We seek, among 11 films with (111) faces, one with an ionisation energy of 5.76 eV (tolerance 0.20 eV). Candidates are calculated one by one with r2SCAN in VASP 6.6.1.

We begin with the band gap of each candidate, known from earlier calculations.

```
candidate      crystal structure                              film  band gap (eV)
Rb2SnCl6(111)              Fm-3m                            11.7 Å            3.3
Si3Br(111)                     –  9 Å, H-capped, Br at the surface            1.1
Ag2O(111)                  Pn-3m                             5.6 Å            0.8
SrF2(111)               fluorite                            13.2 Å            7.2
Mg2Sn(111)          antifluorite                            11.8 Å            0.5
Rb2PdCl6(111)              Fm-3m                            22.8 Å            1.5
BaCl2(111)              fluorite                            12.5 Å            6.1
Cs2SnI6(111)               Fm-3m                             6.7 Å            1.0
Cs2SnCl6(111)              Fm-3m                             6.0 Å            3.5
CdF2(111)               fluorite                            15.6 Å            3.8
Li2O(111)           antifluorite                            10.5 Å            3.4
```

For films with (111) faces, earlier results show the ionisation energy is mostly higher where the band gap is larger. That points the way.

Candidate 1 is Cs2SnCl6(111), with an ionisation energy of 7.12 eV.

The value is too high. Moving to a smaller band gap, Rb2PdCl6(111) (1.5 eV) gives 7.00 eV.

Since the value exceeds the target, we choose a smaller band gap: Mg2Sn(111) (0.5 eV), which gives 3.46 eV.

From the last two results, a straight line places the target at about 1.1 eV in band gap. We take Si3Br(111) (1.1 eV) and obtain 5.52 eV.

Hence the search for the target of 5.76 eV ends after four runs with no match. Both the guiding rule and the results obtained call for a band gap between 1.1 eV and 1.5 eV, and none of the candidates still untried meets this. The nearest was Si3Br(111)'s value of 5.52 eV.